Search among 12 films with (110) faces that contain phosphorus for a minimum direct gap of 1.426 eV, within 0.020 eV. Each minimum direct gap is calculated separately, with PBEsol in GPAW 26.7.0.

Earlier calculations give the mean nearest-neighbour distance of each candidate:

```
candidate      crystal structure                     film  mean nearest-neighbour distance (Å)
MgGeP2(110)                I-42d                    4.1 Å                                2.293
Al7As5P2(110)                  –   14 Å, P at the surface                                2.411
Al5As2P3(110)                  –  10 Å, As at the surface                                2.362
In2AsP(110)                I-42d                    6.3 Å                                2.554
ScP(110)               rock salt                    3.7 Å                                2.486
AlP(110)                       –   10 Å, P at the surface                                2.345
In3As2P(110)              C222_1                   17.1 Å                                2.586
CdGeP2(110)                I-42d                   10.1 Å                                2.361
AgAsPI(110)                 Pmm2                    5.5 Å                                2.409
InP(110)             zinc blende                   22.9 Å                                2.532
BP(110)              zinc blende                    9.6 Å                                1.925
ZnSnP2(110)                I-42d                    8.0 Å                                2.376
```

The choice rests on earlier results for films with (110) faces that contain phosphorus. In these, the minimum direct gap mostly falls as the mean nearest-neighbour distance rises.

1. The search begins with CdGeP2(110), whose minimum direct gap is 1.086 eV.
2. The value falls short. The choice moves to a smaller mean nearest-neighbour distance: MgGeP2(110), at 2.293 Å. It gives 1.421 eV.

The result is within the tolerance. The search ends with this crystal.